At which biaxial strain in the (0001) plane does the mean nearest-neighbour distance of WMoS4 (P-6m2) come to 2.420 Å, within 0.001 Å? This is determined by calculations with MACE-MPA-0+D3(BJ) in MACE. Runs can only be made at the following settings: 0, +0.5, +1 and +1.5 %.

A first run at 0 % gives a value of 2.409 Å.

The result so far is too low, and stretching a crystal usually moves its atoms apart. On that basis the search continues with +1 %, which returns 2.416 Å.

By a linear estimate the target lies at about +1.57 %. The nearest setting, +1.5 %, is run next and gives 2.419 Å.

This agrees with the target within tolerance, which ends the search.